Target: an ionisation energy of 9.15 eV ± 0.06 eV, sought among 9 films that contain magnesium. Each candidate is a separate PBE calculation in VASP.

The table below lists the band gap of each candidate, taken from earlier calculations.

```
candidate	crystal structure	film	band gap (eV)
MgZnF4(100)	Cmmm	6.7 Å	4.3
Mg2SeS(11-20)	P3m1	12.5 Å	3.0
Mg4PBr5(10-10)	P-62m	6.8 Å	2.5
Mg3Si3S2O7(001)	–	7 Å, S at the surface	1.7
MgSiSb2(010)	Pna2_1	4.5 Å	0.9
Mg5TeSe3S(100)	Imm2	6.4 Å	2.0
MgNiO2(10-10)	R-3m	3.5 Å	0.6
MgCdSeS(11-20)	P3m1	6.3 Å	2.3
MgZnO2(11-20)	R-3m	9.1 Å	1.1
```

The choice was guided by earlier results for films that contain magnesium: where the band gap is larger, the ionisation energy is mostly higher as well.

Mg3Si3S2O7(001) is calculated first and gives 6.00 eV. Too low. Moving to a larger band gap, the search takes MgZnF4(100), at 4.3 eV, which returns 9.16 eV. The result lies within the tolerance, which makes this the crystal being looked for.